# Searching crystals of space group Cm for a target bulk modulus

The aim is to find, among 11 crystals of space group Cm, one with a bulk modulus of 30 GPa to within 5 GPa. Each candidate was calculated in turn with PET-MAD-S 1.6 in UPET 0.3.1. Earlier calculations give the mean nearest-neighbour distance of each candidate:

```
candidate     mean nearest-neighbour distance (Å)
Si6GeSn                                     2.388
Ga2In2SbAsP2                                2.470
MgCdSn3Se5                                  2.808
Al4SbAsP2                                   2.425
Ge3TeSeS                                    2.585
Si2Ge3Sn2C                                  2.273
Zr4HfNbN6                                   2.252
Na2Bi2TeS3                                  2.863
TaNbMo3                                     2.748
AlGa5Sb3P3                                  2.445
Be6Te5S                                     2.308
```

Going by earlier results for crystals of space group Cm, candidates with a larger mean nearest-neighbour distance should mostly have a lower bulk modulus, so the choice is made on that basis. The first candidate is Ga2In2SbAsP2, with a bulk modulus of 60 GPa. The value is too high, so the next candidate, Ge3TeSeS, has a larger mean nearest-neighbour distance (2.585 Å). It yields 28 GPa. This is the crystal sought, so the search ends here.